# Screening crystals of space group C222 for a target band gap

This search looks among 13 crystals of space group C222 for one with a band gap of 6.73 eV, within 0.20 eV. Candidates are calculated one by one with HSE06 in VASP. These calculations start from structures relaxed with a different method, r2SCAN.

The table below gives the mean atomic mass of each candidate, which is already known.

\begin{tabular}{lr}
\hline
candidate & mean atomic mass (u) \\
\hline
In4CuAgAs2Te4 & 107.6 \\
ZrHfTi2O8 & 41.1 \\
AuPdSn8 & 125.3 \\
Zr2HfGeO8 & 46.8 \\
Y2Sc5InN8 & 39.3 \\
Zr2HfSnO8 & 50.6 \\
Zr3HfO8 & 48.3 \\
GaInSb2 & 107.0 \\
AlGa5Sb6 & 92.2 \\
Si2GeO6 & 25.0 \\
Al4Cu2AsPSe4 & 54.7 \\
In4Cu2AsPSe4 & 84.0 \\
Zr2HfSiO8 & 43.1 \\
\hline
\end{tabular}

Earlier results for crystals of space group C222 show a trend. Those with a higher mean atomic mass mostly have a smaller band gap. We use this to guide the choice.

For AlGa5Sb6, the first candidate, the calculated band gap is 0.98 eV. The value falls short of the target. Y2Sc5InN8, whose mean atomic mass is lower at 39.3 u, is calculated next. It gives 1.52 eV. Since the value is too low, we move to a lower mean atomic mass. The candidate is Si2GeO6 (25.0 u), which gives 6.65 eV. This is the crystal we were looking for. No more candidates are needed.